## Screening crystals of four elements by transverse speed of sound

Which of 12 crystals of four elements has a transverse speed of sound of 1.9 km/s, within 0.1 km/s? We calculate the transverse speed of sound for one candidate at a time with MACE-MPA-0 in MACE. For every candidate we already know the mean atomic mass, given in the following table.

| candidate | structure | mean atomic mass (u) |
|---|---|---|
| Al2In2Sb3N | Cmm2 | 83 |
| AlNi12SiGe2 | I4/mmm | 57 |
| LuScSi2O7 | C2 | 35 |
| HfSi4Ge3O16 | P1 | 32 |
| CaY2CrO6 | R-3 | 37 |
| Cd4SnTeS4 | R3m | 82 |
| V2Ga2Fe3Co | R3m | 58 |
| Ba2TlRuO6 | Fm-3m | 68 |
| LuAl2GaO6 | R3 | 39 |
| Mg3Si2GeSb6 | P31m | 78 |
| MnCo4Ni2Pt | I4/mmm | 75 |
| VCoNiSi6 | I4mm | 37 |

Earlier results for crystals of four elements show that those with a higher mean atomic mass mostly have a lower transverse speed of sound, and we use this to guide the choice.

Our first choice is V2Ga2Fe3Co. Its transverse speed of sound is 3.4 km/s. The result is above the target, so we pick a crystal with a higher mean atomic mass. Al2In2Sb3N, at 83 u, gives 1.7 km/s. Too low, so we move to a lower mean atomic mass and try MnCo4Ni2Pt (75 u). Its result is 3.2 km/s. The straight line through the last two results meets the target at a mean atomic mass of about 82 u, so Cd4SnTeS4, with 82 u, comes next. It gives 1.9 km/s. Its value matches the target of 1.9 km/s within the tolerance, so this is the crystal the search was meant to find.